Among 11 crystals of space group P4mm, one is sought whose mean nearest-neighbour distance is 1.8836 Å, within 0.0400 Å. Each candidate is calculated in turn, using PBEsol in GPAW. The table below lists the mean atomic mass of each candidate. These values are already known.

```
candidate,mean atomic mass (u)
W3MoO12,52.5
YTaCu2Si4,63.7
TiTaCo9Mo,71.3
ZrHfSi2S2,65.0
W3MoSe12,99.7
MnCr3GaSn,66.6
W3MoS12,64.5
CsSrBrCl2,74.3
IrWMoO9,51.3
CoNiPtRu3,102.7
Ba2IClF2,79.2
```

The choice is guided by earlier results. For crystals of space group P4mm, those with a higher mean atomic mass mostly show a larger mean nearest-neighbour distance.

YTaCu2Si4 is the first candidate. Its mean nearest-neighbour distance is 2.5158 Å. This lies above the target. A crystal with a lower mean atomic mass is tried next: IrWMoO9, at 51.3 u. The result is 1.8823 Å. This crystal is the one sought. The search took two runs.